**Choosing among crystals that contain niobium to match a set density**

This page records a search among 12 crystals that contain niobium for a density of 6.035 g/cm³, with a tolerance of 0.200 g/cm³. Each candidate is calculated in turn with r2SCAN in the unnamed plane-wave code.

Below, each candidate is listed with its known mean atomic mass.

| candidate | mean atomic mass (u) |
|---|---|
| HfNb2WN4 (P-6m2) | 75.52 |
| TiNb4CN4 (P3m1) | 48.75 |
| Hf2NbVO8 (I-4) | 52.40 |
| Nb3CN2 (C2/m) | 53.12 |
| NbMoSiC (P-6m2) | 57.24 |
| TaNbGa2O8 (Cm) | 45.11 |
| TaNbMo (P3m1) | 123.27 |
| Nb3V3CoRh (R3) | 74.17 |
| Nb2Pd3S8 (Pbam) | 58.58 |
| HfTiNbVO8 (Cm) | 41.52 |
| Hf2Ti2NbN5 (Imm2) | 61.57 |
| Sc2TaNbO8 (Cmmm) | 40.98 |

For crystals that contain niobium, previous results suggest that the density is usually higher when the mean atomic mass is higher. This steers the search. We start with TaNbMo, which gives 11.946 g/cm³. Too high, then, so we look for a lower mean atomic mass and pick Hf2Ti2NbN5 (61.57 u). The result is 9.585 g/cm³. Since the value is too high, a crystal with a lower mean atomic mass comes next. That is Sc2TaNbO8, at 40.98 u, and it yields 5.733 g/cm³. The last two results, taken on a straight line, reach the target at a mean atomic mass of approximately 42.59 u. The candidate closest to this value is HfTiNbVO8 (41.52 u), for which the result is 5.522 g/cm³. With HfTiNbVO8, the result moves further from the target rather than closer, so the mean atomic mass alone cannot guide the search. We keep going. Since the value is too low, a crystal with a higher mean atomic mass comes next. That is TaNbGa2O8, at 45.11 u, and it yields 6.024 g/cm³. This crystal is the one sought, which ends the search after five runs.